For WN (WC type), where does the volume per atom hit 10.31 Å³, to within 0.02 Å³, as we vary the biaxial strain in the (0001) plane? We find out with PBEsol in VASP. What we have to work with is a fixed set of settings, namely -1.6, -0.8, 0, +0.8 and +1.6 %.

First we try 0 %. That gives 10.10 Å³. The value so far is too low, and since stretching a crystal usually gives it more volume, the next setting to try is +1.6 %, which gives 10.30 Å³. This lands close enough to 10.31 Å³, so we are done after two runs.